Suppose a volume per atom of 23.27 Å³ is required, within 0.40 Å³. Which of 8 crystals of three elements provides it? We calculate candidates one at a time, using VASP with r2SCAN. We start from the mean atomic mass, which is known for all candidates:

| candidate | structure | mean atomic mass (u) |
|---|---|---|
| Ga2InN3 | P6_3mc | 49.38 |
| TaHO2 | P4/mmm | 53.49 |
| Ti3NbSi4 | Pmm2 | 43.61 |
| AlIn2Sb3 | Imm2 | 103.65 |
| Al3NiAg | P3m1 | 49.50 |
| TaSi4C5 | Imm2 | 35.33 |
| Si5Ge5Sn2 | Cm | 61.75 |
| LuVS4 | I4_1/amd | 59.03 |

Among crystals of three elements, earlier results show that the volume per atom is mostly larger where the mean atomic mass is higher. This rule guides the search.

We begin with TaSi4C5 and obtain 11.05 Å³. As the value falls short of the target, the next candidate should have a higher mean atomic mass. This is Si5Ge5Sn2, at 61.75 u, which gives 23.41 Å³. This is the crystal we were looking for, so the search ends.